The target is a minimum direct gap of 2.778 eV for ZnS (P6_3mc), within 0.010 eV. The setting to vary is pressure. Each run uses r2SCAN+D4 in the unnamed code. The settings at which a calculation may be performed are restricted to 0, 1.5, 3 and 4.5 GPa.

A first calculation at 4.5 GPa gives 3.015 eV. The first run used a setting at one end of the range. Its result was too high. Only settings on one side remain. The next run uses 1.5 GPa. It gives 2.864 eV. The last two runs give a straight line. That line hits the target at roughly -0.2 GPa. So the next run is at 0 GPa. It yields 2.780 eV. The target is 2.778 eV, and this is within the tolerance. We stop here.